The biaxial strain in the (001) plane is sought at which AlGa3Bi2As2 (Pm) has a mean nearest-neighbour distance of 2.5537 Å, within 0.0020 Å, using calculations with PET-MAD-S 1.6 in UPET 0.3.1. Runs could be performed at -2, -1, 0, +1 and +2 % and at no other settings.

Starting at +1 %, the result is 2.5447 Å. Since stretching a crystal usually moves its atoms apart and the present value is too low, +2 % is the natural next setting. It yields 2.5542 Å. The result meets the target of 2.5537 Å within the tolerance, so the search stops here. An interpolation between the runs places exactly 2.5537 Å at about +1.95 %.